Target: a density of 5.85 g/cm³ for CuAgS (Cmcm), within 0.01 g/cm³. The setting to vary is the biaxial strain in the (001) plane. All runs use PET-OMat-S in UPET. The search is limited to -1.5, 0, +1.5 and +3 %. Runs cannot be made at any other setting.

At -1.5 %, the first calculation gives 6.04 g/cm³. The value so far is too high. It is known that stretching a crystal usually lowers its density. The next setting is therefore 0 %. It gives 5.95 g/cm³. A straight line through the last two runs reaches the target at about +1.7 %. The nearest available setting is +1.5 %. It gives 5.85 g/cm³. This lies within the tolerance. The search took three runs.